This section asks which of 9 sheets that contain molybdenum reaches an effective hole mass of 0.951 mₑ, to within 0.030 mₑ. Candidates are calculated one by one with PBE+D3(BJ) in the unnamed code.

The table below lists the minimum direct gap for each candidate. The values come from earlier calculations.

| candidate | form | minimum direct gap (eV) |
|---|---|---|
| Mo3TeSeS4 | 3 layers | 0.7 |
| W2MoSeS5 | single layer | 1.8 |
| Mo3Se2S4 | single layer | 1.7 |
| WMoSe2S2 | 5 layers | 1.2 |
| WMoSe4 | 4 layers | 1.2 |
| MoTeSe | single layer | 1.4 |
| WMoSe3S | 2 layers | 1.2 |
| NbReMoS6 | single layer | 1.3 |
| MoS2 | single layer | 1.8 |

Earlier results for sheets that contain molybdenum point to a relation between minimum direct gap and effective hole mass. A larger minimum direct gap mostly comes with a smaller effective hole mass. The search is guided by this relation.

MoS2 is calculated first. The result is 0.577 mₑ. A result that is too low calls for a smaller minimum direct gap. The candidate Mo3Se2S4 has 1.7 eV. It yields 0.636 mₑ. Since the result is too low, MoTeSe is chosen next for its smaller minimum direct gap of 1.4 eV. It yields 0.872 mₑ. A straight line through the last two points indicates a minimum direct gap of about 1.3 eV, and NbReMoS6, whose minimum direct gap of 1.3 eV is the nearest among the rest, returns 2.880 mₑ. The search ended after four runs without a match. The results so far and the rule that guided the search place the wanted crystal at a minimum direct gap between 1.3 eV and 1.4 eV. None of the untried candidates has a minimum direct gap in that interval. The closest result was that of MoTeSe, at 0.872 mₑ.